Goal: find the pressure at which KYTi2O6 (P4/mmm) has a lattice parameter c of 7.71 Å, give or take 0.01 Å. Method: MACE-MPA-0 in MACE. For this check, the available settings are 0, 1.5, 3 and 6 GPa, so the answer has to come from one of those.

Starting at 0 GPa gives 7.77 Å. Pressure usually shortens the lattice parameters. Given that the value is too high, 3 GPa is the sensible next setting, and it gives 7.74 Å. A straight line through the last two runs reaches the target at about 6.0 GPa. The nearest available setting is 6 GPa, which gives 7.71 Å. Close enough to the target of 7.71 Å. Done after three runs.